The aim was to identify, among 12 crystals that contain ruthenium, a crystal whose Debye temperature is 457.40 K to within 7.00 K, with each candidate calculated in turn by PET-OMat-S in UPET 0.3.1.

The following table collects the volumes per atom of the candidates, which are known from earlier calculations.

```
candidate            volume per atom (Å³)
TaNbRu2 (P4/mmm)                   16.173
Al4Co4NiRu (P4/mmm)                11.925
Ru5Mo3 (R32)                       14.756
Ni2Ru2SiGe3 (Pm)                   13.965
Ni3RhRu (Cm)                       12.047
CoPdRuSi6 (Imm2)                   14.496
FeRuSb2O6 (R3)                     13.294
Ga2IrRu (P4/mmm)                   14.034
NbRu2 (cubic Laves)                15.698
Ru3WSi2 (P4/mmm)                   13.365
CoNi2Ru (C2/m)                     11.626
TiAlIrRu (P4mm)                    14.220
```

The choice among the candidates is guided by earlier results for crystals that contain ruthenium, in which a larger volume per atom mostly came with a lower Debye temperature.

The first candidate is TiAlIrRu, with a calculated Debye temperature of 435.03 K.

The value lies below the target, and the next candidate, Ni2Ru2SiGe3, has a smaller volume per atom of 13.965 Å³. It yields 377.00 K.

For Ni2Ru2SiGe3, the result moved away from the target rather than toward it, indicating that more than the volume per atom is at play. Since the result falls short of the target, we moved to a smaller volume per atom and calculated Ni3RhRu (12.047 Å³), obtaining 453.97 K.

This matches the target of 457.40 K within the tolerance, so this crystal is the one in question.